# Tuning the volume per atom of GaBAs2 (R3m) by changing the biaxial strain in the (10-10) plane

For GaBAs2 (R3m), we looked for the biaxial strain in the (10-10) plane at which the volume per atom was 18.44 Å³, give or take 0.04 Å³. We ran PBEsol in GPAW at one setting after another. We could only run calculations at -1, 0, +1 and +2 %, so we limited the search to these settings.

As a starting point we chose −1 %. The result was 17.90 Å³.

We were too low at this stage. Since stretching a crystal usually gives it more volume, we moved to +1 %, on the side that should correct this. That run gave 18.43 Å³. This was within the tolerance, so the search stopped here.